Point defects in crystals that contain tantalum: selection by maximum atomic orbital moment

Calculations with PBEsol+SOC in VASP, made for one candidate at a time, are used to identify which of 12 point defects in crystals that contain tantalum has a maximum atomic orbital moment of 0.256 μB, within 0.005 μB. The crystal structures were relaxed beforehand with r2SCAN. Values of the maximum atomic spin moment, taken from earlier calculations, are shown for every candidate in the table.

| candidate | crystal structure | defect | max. spin moment of an atom (μB) |
|---|---|---|---|
| Li3TaO4 | I-43m | Zn-doped, cell of 32 atoms | 0.37 |
| TaGa2SbO8 | Cmmm | Ga vacancy, cell of 23 atoms | 0.61 |
| Ba3MgTaNbO9 | P3m1 | Ba vacancy (site 1 of 3), cell of 29 atoms | 0.32 |
| YTaO4 | C2/c | Ba-doped, cell of 24 atoms | 0.34 |
| MgTa2O6 | P4_2/mnm | Cu-doped, cell of 36 atoms | 0.61 |
| LiTaO3 | R3c | Fe-doped, cell of 40 atoms | 3.17 |
| LaTaO4 | Cmc2_1 | Ba-doped, cell of 24 atoms | 0.35 |
| TaInO4 | P2/c | Ge-doped, cell of 24 atoms | 0.26 |
| TaAl3 | I4/mmm | Fe-doped, cell of 36 atoms | 2.61 |
| Ta3NbO10 | Cm | 10% N | 0.47 |
| Ta2O5 | Pmmn | 12.5% Rh | 0.83 |
| Ba2LaTaO6 | R-3 | Mo-doped, cell of 40 atoms | 0.68 |

Among point defects in crystals that contain tantalum, a larger maximum atomic spin moment has mostly gone with a larger maximum atomic orbital moment in earlier results. The choice of candidate follows this. First in line is Ta3NbO10 with 10% N. Its calculated maximum atomic orbital moment is 0.003 μB. This is too low, so a crystal with a larger maximum atomic spin moment comes next: Fe-doped LiTaO3, whose maximum atomic spin moment is 3.17 μB. It gives 0.256 μB. This crystal is therefore the one sought, and the search ends.